We searched for the strain along [11-20] under uniaxial stress at which the volume per atom of SiGe (P-6m2) equals 22.18 Å³ to within 0.02 Å³. All runs used PBE as implemented in the unnamed plane-wave code. The calculations are limited to -1.6, -0.8, 0, +0.8 and +1.6 %.

At 0 %, the first calculation gave 21.99 Å³.

So far the result is too low. It is known that stretching a crystal usually gives it more volume. The search therefore moves to +1.6 %. There the value is 22.18 Å³.

This meets the tolerance. In total, the search required two runs.